The lattice parameter c of CdPb4SeS4 (Cm) should reach 10.253 Å, within 0.002 Å. The share of S replaced by P needed for this is found by PET-MAD-S 1.6 calculations in UPET 0.3.1. Results can be obtained for 0, 8.33, 12.5 and 25 %, but not for intermediate or other settings.

A first run at 0 % gives 10.276 Å. With the value of the first run too high at the extreme setting, the search can proceed in one direction only. It continues with 8.33 %, giving 10.266 Å. A straight line through the last two runs reaches the target at about 19.2 %. The nearest available setting, 25 %, gives 10.236 Å. By linear estimate from the last two runs, the target lies at about 15.6 %. The run at 12.5 %, the nearest setting available, gives 10.253 Å. This satisfies the target within tolerance, and the search ends.